Finding the share of Li replaced by Cu at which LiNbO3 (R3c) reaches a given gap between filled and empty levels

For LiNbO3 (R3c), the share of Li replaced by Cu was sought at which the gap between filled and empty levels equalled 5.3 eV to within 0.1 eV. The runs used G0W0@r2SCAN in VASP. The geometries had been relaxed with a different method, HSE06, prior to these calculations. The set of settings at which runs could be made was restricted to 0, 7.14, 12.5 and 25 %.

The search began at 12.5 %, which gave 2.9 eV.

The result was too low. With only one point, the direction was unknown, so 0 % was tried next, and it gave 5.3 eV. This was within the tolerance of the target, and the search ended after two runs.